The goal is to find the pressure that gives V5CN4 (R-3m) a mean nearest-neighbour distance of 2.015 Å, within 0.001 Å. Calculations with PBEsol in the unnamed code are used for this. Runs are possible only at the following settings: 0, 3, 6 and 9 GPa.

The search begins at 0 GPa. Here the result is 2.030 Å. So far the result is too high. Since pressure usually brings the atoms closer together, the next setting should be 6 GPa. The run with 6 GPa gives 2.020 Å. A straight line through the last two runs reaches the target at about 9.0 GPa. The nearest available setting is 9 GPa. It gives 2.015 Å. This value is close enough to 2.015 Å. No further runs are needed.